### Matching a target band gap within crystals of space group Pmm2

Using PBEsol in the unnamed code, we calculate the band gap of 13 crystals of space group Pmm2 one by one until one comes within 0.090 eV of 1.531 eV.

Here is the mean nearest-neighbour distance of each candidate, taken from earlier calculations.

```
candidate   mean nearest-neighbour distance (Å)
Fe2Co3Pt                                 2.4525
ZrHf2Pb3O9                               2.1312
HfSnPb2O6                                2.1281
ZrTiGe2O6                                1.9444
Hf3V5N8                                  2.0797
AlCuRu2                                  2.5858
MnCd3S4                                  2.4401
Zr3Ag3Au2                                2.8758
Ca2ZnCdO4                                2.2576
Sr2ScNbO6                                2.0934
Zn6GeSn                                  2.6167
K2NbSbO6                                 2.1259
Si7Ge                                    2.3563
```

The choice is guided by a trend seen in earlier results for crystals of space group Pmm2: the ones with a larger mean nearest-neighbour distance mostly have a smaller band gap.

1. First up is K2NbSbO6, with a band gap of 0.683 eV.
2. Too low, so the next candidate should have a smaller mean nearest-neighbour distance. We take Hf3V5N8 (2.0797 Å) and get 0.000 eV.
3. Hf3V5N8 does not follow the rule of thumb: its result moved away from the target. So the mean nearest-neighbour distance is not everything, and we continue. To bring the value up, we choose a crystal with a smaller mean nearest-neighbour distance, namely ZrTiGe2O6 (1.9444 Å). The result is 1.492 eV.

This crystal meets the target of 1.531 eV within the tolerance, and the search ends.